Search among crystals of space group P6_3/mmc for a crystal with a specified density

We searched 10 crystals of space group P6_3/mmc for a crystal whose density equals 7.15 g/cm³ to within 0.20 g/cm³, calculating one candidate at a time with r2SCAN in the unnamed code. Known values of the mean atomic mass for all candidates were as follows.

| candidate | mean atomic mass (u) |
|---|---|
| BeTe | 68.31 |
| Ca | 40.08 |
| PbP3 | 75.03 |
| CaIn2As2 | 83.91 |
| MgO | 20.15 |
| In | 114.82 |
| Cd | 112.41 |
| NaI | 74.95 |
| GaSb | 95.74 |
| NbH2 | 31.64 |

For crystals of space group P6_3/mmc, previous results indicated that a higher mean atomic mass was mostly accompanied by a higher density. This trend was used to choose the next candidate.

A first calculation for NaI yielded a density of 3.03 g/cm³.

Since the value fell short of the target, the next candidate had a higher mean atomic mass. This was In (114.82 u), which gave 7.21 g/cm³.

This matched the target of 7.15 g/cm³ within the tolerance, so this crystal was the one being looked for.